Which share of Se replaced by S gives HfSe2 (CdI2 type) the wanted mean nearest-neighbour distance

Using the unnamed code with PBE+D3(BJ), we vary the share of Se replaced by S for HfSe2 (CdI2 type) until its mean nearest-neighbour distance comes to 2.667 Å, within 0.006 Å. Runs are possible only at 0, 16.7, 50, 83.3 and 100 %, so the answer is limited to these settings.

A first run at 83.3 % yields 2.551 Å.
The result falls short of the target. To find the direction, we run at 50 % and obtain 2.578 Å.
Since the last step fell short, we go on to 0 %, which returns 2.669 Å.
This is within the tolerance, so the search stops here.